At what strain along [100] under uniaxial stress does the volume per atom of Ba3ZrTi2O9 (Cmmm) come to 13.75 Å³, within a tolerance of 0.01 Å³? This is settled by calculations at the PBE level in VASP. Calculations are, however, available only at -1.6, -0.8, 0, +0.8 and +1.6 %, so the answer must be drawn from these settings alone.

At 0 %, the calculation yields 13.81 Å³. Because stretching a crystal usually gives it more volume, a value that is too high indicates which side of the range to explore. The next run, at -1.6 %, yields 13.69 Å³. A straight line through the last two runs reaches the target at about -0.80 %. The nearest available setting is -0.8 %, which gives 13.75 Å³. This agrees with the target of 13.75 Å³ to within the tolerance, and the search ends after three runs.